Finding the pressure that gives NiSi (Pnma) a chosen volume per atom

Calculations with PET-OMAD-S in UPET 0.3.1 are used to find the pressure at which the volume per atom of NiSi (Pnma) comes to 11.34 Å³, within 0.03 Å³. Only the settings 0, 2, 4 and 8 GPa are available for runs.

The first run, at 0 GPa, gives 11.83 Å³. Here the value is too high, and pressure lowers the volume per atom. This points to 2 GPa as the next setting, which yields 11.69 Å³.

A linear estimate from the last two results places the target near 7.0 GPa, so the next run is at 8 GPa, the closest setting. It gives 11.32 Å³. This is within the tolerance of the target, so the search ends after three runs.